The task is to find the strain along [010] under uniaxial stress that brings the mean nearest-neighbour distance of SiGeN2O (Cm) to 1.721 Å, within 0.001 Å. Each run uses PBE in VASP. Runs are possible at -1.5, 0, +1.5 and +3 % only.

Starting at -1.5 %, the calculation gives 1.717 Å.

So far the result is too low, and stretching a crystal usually moves its atoms apart. The next run therefore uses 0 % and yields 1.721 Å. The value falls within the tolerance of the target, which ends the search.